Search among crystals that contain gallium for a wanted shear modulus

The search covers 14 crystals that contain gallium. Sought: a shear modulus of 16 GPa within 2 GPa, calculated with SevenNet-l3i5 in SevenNet 0.13.0, one candidate per run. Candidates and their formation energy from prior calculations:

```
candidate,structure,formation energy (eV/atom)
YScGaN3,P3m1,-1.179
Mn3GaCo3Sn,P4mm,-0.006
GaInSb2,C222,0.025
AlGa2In2As3P2,Cm,-0.350
ScAl2Ga2N5,R3m,-1.058
HfGa6W,C2/m,-0.147
LiGa2CuSe4,I-4,-0.697
Ga2Pt3Sn2,Cm,-0.508
Sc2GaN3,P-3m1,-1.307
MgScGaO4,R3m,-2.684
GdGaO3,R3c,-2.625
ScAlGaInSe6,R3,-0.791
AlGaIn2S6,P-6m2,-0.592
Al4GaBi3O12,R3,-2.105
```

Guide for the search: in crystals that contain gallium, earlier results pair a higher formation energy mostly with a lower shear modulus. Run 1: Al4GaBi3O12. Result 78 GPa. The result is too high. The next candidate is Mn3GaCo3Sn, with a higher formation energy of -0.006 eV/atom. It gives 74 GPa. Since the value is above the target, GaInSb2 follows, with its higher formation energy of 0.025 eV/atom. It gives 16 GPa. This crystal is the one sought. Search complete.